Aim of this experiment: find the biaxial strain in the (100) plane that brings the volume per atom of Bi2TeO2 (I4/mmm) to 20.45 Å³ (tolerance 0.03 Å³). Method: PBEsol, as implemented in VASP. Each run must use one of the settings 0, +0.8, +1.6 and +2.4 %. Other settings are not available.

The first run, at 0 %, gives 19.88 Å³. Known from physics: stretching a crystal usually gives it more volume. With the current value too low, the search moves to +1.6 % and obtains 20.24 Å³. A straight line through the two latest points gives about +2.53 %. We run the nearest available setting, +2.4 %, and get 20.43 Å³. The result is within the tolerance, which completes the search. In total we made three runs.